Which of 12 sheets that contain selenium has an electron affinity of 5.49 eV, within 0.08 eV? To answer this, the electron affinity is computed for each candidate in turn, with HSEsol in VASP 6.6.1. The crystal structures were relaxed beforehand with PBE+D3(BJ), a different method from the one used for these values. The band gap of each candidate, known from earlier calculations, is listed in the following table.

```
candidate,form,band gap (eV)
In2SeS,2 layers,2.0
PtSe2,"turned 180°, Se over Se",1.4
GeSn3Se8,2 layers,0.9
Ga4TeSe3,2 layers,1.9
Sb2Se3,2 layers,1.2
BiSbTeSe2,2 layers,0.8
As2Se3,single layer,2.2
WSe2,single layer,2.2
MoSe2,4 layers,1.3
WSeS,4 layers,1.3
HfSe2,"turned 180°, Se over a hollow",1.2
GaSe,"turned 180°, Se over a hollow",2.2
```

Earlier results for sheets that contain selenium show that a larger band gap mostly goes with a smaller electron affinity. This tendency guided the choice of candidates.

The first calculation, for WSe2, yields an electron affinity of 3.37 eV.

This result is too low, so a crystal with a smaller band gap is taken next: GeSn3Se8, with 0.9 eV. It gives 5.55 eV.

As the result lies within the tolerance, the search ended with this crystal.